## Searching films that contain silicon for a chosen electron affinity

The task: find, among 11 films that contain silicon, a crystal whose electron affinity is 3.64 eV, within 0.06 eV. Each candidate gets its own PBEsol calculation in GPAW.

From earlier calculations, each candidate has the following band gap:

| candidate | crystal structure | film | band gap (eV) |
|---|---|---|---|
| Si3GeSn2(100) | I-4m2 | 8.3 Å, H-capped | 0.83 |
| Mg2HgSi3N6(110) | – | 10 Å, Hg at the surface | 2.15 |
| ZrSiO4(110) | I4_1/amd | 7.0 Å | 4.18 |
| Si2Ge3C(100) | Imm2 | 3.6 Å | 0.17 |
| Y2HfSiO7(010) | Cm | 9.2 Å | 3.95 |
| SiGe5(100) | I-4m2 | 4.0 Å, H-capped | 1.88 |
| SiGe2C(11-20) | P3m1 | 8.8 Å | 0.00 |
| HfSiC2(11-20) | R3m | 9.9 Å | 0.77 |
| SiC(110) | zinc blende | 7.7 Å, H-capped | 1.93 |
| SiGe(10-10) | P6_3mc | 10.2 Å, H-capped | 0.65 |
| Si2CN4(100) | Aea2 | 11.0 Å | 3.72 |

Among films that contain silicon, a larger band gap mostly goes with a smaller electron affinity, according to earlier results. This guides our next pick. We begin the search with Si2CN4(100) and obtain 2.89 eV. The result falls short, so we pick Mg2HgSi3N6(110), whose band gap is smaller at 2.15 eV. We obtain 3.50 eV. The last two results, on a straight line, place the target at a band gap near 1.79 eV. SiGe5(100) lies closest with 1.88 eV and gives 3.04 eV. Contrary to the rule of thumb, SiGe5(100) takes us further from the target. Clearly, the band gap is not all that counts. We need a higher value, so we choose SiGe(10-10), with a smaller band gap of 0.65 eV. Its result is 3.76 eV. A straight line through the last two results puts the target at a band gap of about 0.85 eV. Of the candidates left, Si3GeSn2(100) comes nearest (0.83 eV), and it gives 3.65 eV. This is the crystal we are looking for, so the search stops here.